## Adjusting the maximum zone-centre phonon frequency without LO shift of Ge (diamond) by strain along [110] under uniaxial stress

For Ge (diamond), the task is to locate the strain along [110] under uniaxial stress that gives a maximum zone-centre phonon frequency without LO shift of 283.79 cm⁻¹, with a tolerance of 0.50 cm⁻¹. The runs are done with PET-OMAD-S in UPET 0.3.1. Runs exist for -3.6, -2.4, -1.2 and 0 % and for no other settings, so the question has to be answered on this grid.

A first calculation at -3.6 % yields 293.94 cm⁻¹. Since the first run, made at the end of the range, gave a value that was too high, every setting that could lower it lies on the same side. We take -2.4 % next and find 290.33 cm⁻¹. A linear estimate based on the last two runs places the target at roughly -0.2 %. At 0 %, the closest setting we can use, the result is 283.65 cm⁻¹. The result therefore meets the target of 283.79 cm⁻¹ within the tolerance, and we end the search.